For Si (diamond), the band gap depends on the pressure. We look for the setting that gives 0.97 eV, within 0.01 eV, using G0W0@PBE in VASP 6.6.1. Before these calculations, each structure had been relaxed with PBEsol. The available settings are limited to 0, 1.5, 3, 4.5 and 6 GPa. Other settings cannot be computed.

We start at 0 GPa. The result is 1.07 eV. The first setting tried was the outermost one available. The value it produced was too high. Only one direction is left open. The next run uses 1.5 GPa and returns 1.04 eV. A straight line through the last two runs reaches the target at about 5.0 GPa. The nearest available setting is 4.5 GPa, which gives 0.99 eV. The last two runs define a straight line. It meets the target at about 5.7 GPa, so we take the nearest setting, 6 GPa. The result is 0.96 eV. We are now within the tolerance, and the search is complete.